Which of 10 films with (111) faces has a surface energy of 0.8 J/m², to within 0.1 J/m²? To find out, the surface energy is calculated for one candidate at a time with PBE in GPAW 26.7.0.

For each candidate, the mean nearest-neighbour distance has already been calculated. Those values are as follows.

```
candidate      crystal structure    film  mean nearest-neighbour distance (Å)
Be2B(111)           antifluorite   7.9 Å                                 1.93
PdSe2(111)                  Pa-3  10.9 Å                                 2.53
Pd(111)                      fcc  18.2 Å                                 2.78
Fe(111)                      bcc  12.2 Å                                 2.42
MnNi3(111)            Cu3Au type   4.1 Å                                 2.46
Al(111)                      fcc   7.0 Å                                 2.85
Cu(111)                      fcc  12.6 Å                                 2.56
Ta(111)                      bcc   6.7 Å                                 2.71
Cs2PbCl6(111)              Fm-3m  12.5 Å                                 2.83
Sr3Ca(111)            Cu3Au type  10.2 Å                                 4.08
```

For films with (111) faces, past results indicate that the mean nearest-neighbour distance and the surface energy tend to move in opposite directions. A larger mean nearest-neighbour distance therefore points to a lower surface energy, which informs the next choice.

1. Beginning with Sr3Ca(111), we obtain a surface energy of 0.4 J/m².
2. Too low, so we turn to a smaller mean nearest-neighbour distance, choosing Al(111) (2.85 Å), which gives 0.8 J/m².

That settles it: this is the crystal that meets the target of 0.8 J/m².